We search 8 crystals that contain tin for an effective electron mass of 0.608 mₑ, within 0.020 mₑ, calculating one candidate at a time with r2SCAN in VASP.

We know the band gap of every candidate from earlier calculations. The table shows them.

```
candidate,structure,band gap (eV)
Mg2SnF6,P-62m,4.4
Ba4CaSn5O15,P4/mmm,1.6
Sr2ZrSnO6,P4/mbm,3.6
Si3Sn3N8,R3,1.9
Cs3SnPb2I9,P-3m1,1.3
K2SnCl6,P2_1/c,3.4
Ti2SiSnO8,Pmmm,1.7
Si2SnPbO8,Pm,1.4
```

Earlier results for crystals that contain tin show that those with a larger band gap mostly have a larger effective electron mass. We use that to pick which candidate to try.

1. We begin with Sr2ZrSnO6 and get 0.380 mₑ.
2. Too low. We move to a larger band gap and take Mg2SnF6, whose band gap is 4.4 eV. It gives 0.615 mₑ.

Here we find it: this is the crystal we are after.